Take CdCu2GeSe4 (I-42m). We change its biaxial strain in the (001) plane until the density is 5.60 g/cm³, within 0.01 g/cm³. The calculations are r2SCAN, done in VASP. Nothing between the listed points is computed. The available settings are -2, -1, 0, +1 and +2 %.

At 0 %, the first run gives 5.64 g/cm³.

Right now we are too high. From physics, stretching a crystal usually lowers its density. So the next run should use +2 %. That run gives 5.57 g/cm³.

From a straight line through the last two runs, the target sits at roughly +1.1 %. Running at +1 %, the closest option, gives 5.60 g/cm³.

That is close enough to the target. The search took three runs.